### Finding the thickness of a film with (110) faces that gives YScN2 (P4/mmm) a chosen ionisation energy

For YScN2 (P4/mmm), which thickness of a film with (110) faces gives an ionisation energy of 3.094 eV, within 0.001 eV? We answer this with calculations in VASP 6.6.1, using PBE. The geometries were not relaxed with the method used here but beforehand with PBEsol. The choice of settings is limited to 4.7, 7, 9.4 and 11.7 Å, and no further values can be calculated.

The first run, at 7 Å, gives 3.091 eV.

This is below the target. With only one result, the direction is not yet known, so a second run at 9.4 Å is needed. It yields 3.094 eV.

This meets the target. The setting sought is 9.4 Å, where the value is 3.094 eV, and two runs were needed to find it.